## Screening crystals that contain tin for a target density

To identify which of 13 crystals that contain tin has a density of 8.275 g/cm³, within 0.200 g/cm³, candidates are calculated singly with PBEsol in VASP. For every candidate, the mean atomic mass is known in advance, as listed here.

| candidate | structure | mean atomic mass (u) |
|---|---|---|
| K2GeSnO4 | C2 | 42 |
| Co3Sn2Se2 | R-3m | 82 |
| Hf2Ge3SnO9 | P3m1 | 56 |
| GaAgSn | I4mm | 99 |
| Cu3Au3Sn5Sb | P3m1 | 125 |
| GeSn5C2 | R3m | 86 |
| KSnBi | P6_3mc | 122 |
| Ge3Sn3N8 | Pm | 49 |
| Na2SnAs2 | Ibam | 63 |
| GeSnS2 | P4/mmm | 64 |
| SnBN2Cl | I-4m2 | 39 |
| Ti3SnO4 | Imm2 | 41 |
| YRu3Sn2 | P6/mmm | 105 |

In earlier results for crystals that contain tin, the density is mostly higher when the mean atomic mass is higher. This relation is used to select the next candidate.

1. The first candidate is SnBN2Cl, with a calculated density of 4.790 g/cm³.
2. This is below the target, so the next candidate has a higher mean atomic mass: GeSn5C2, with a mean atomic mass of 86 u. It gives 6.604 g/cm³.
3. The result is too low. The next candidate, YRu3Sn2, has a higher mean atomic mass (105 u) and gives 9.171 g/cm³.
4. A linear estimate based on the last two results points to a mean atomic mass of about 98 u, and GaAgSn, the nearest remaining candidate at 99 u, yields 8.216 g/cm³.

The search ends here, since this crystal meets the target within the tolerance.